Using r2SCAN in GPAW, I looked for the biaxial strain in the (001) plane at which the density of TiVSi4 (F222) equals 4.18 g/cm³ to within 0.02 g/cm³. The settings available to me were limited to -3, -1.5, 0, +1.5 and +3 %.

I started at 0 % and got 4.40 g/cm³.

So far the value was too high. It is well established that stretching a crystal usually lowers its density, so the next setting to try was +3 %, and it gave 4.19 g/cm³.

Since this is within the tolerance, there was no need for another run.